Finding the biaxial strain in the (010) plane that gives Na2SiO3 (Cmc2_1) a chosen density

Which biaxial strain in the (010) plane gives Na2SiO3 (Cmc2_1) a density of 2.610 g/cm³, to within 0.007 g/cm³? PBEsol+D3 runs in SIESTA settle this. The accessible settings are limited to -2.4, -1.2, 0, +1.2 and +2.4 %.

First run: 0 %, giving 2.679 g/cm³. The result so far is too high. As stretching a crystal usually lowers its density, the search moves to +1.2 %, which yields 2.645 g/cm³. A straight line through the last two runs reaches the target at about +2.4 %. The nearest available setting is +2.4 %, which gives 2.611 g/cm³. This lies within the tolerance of the target, so no further run is needed. Total: three runs.

All runs described above, in the order they were made:

\begin{tabular}{lr}
\hline
strain (\%) & density (g/cm³) \\
\hline
0 & 2.679 \\
1.2 & 2.645 \\
2.4 & 2.611 \\
\hline
\end{tabular}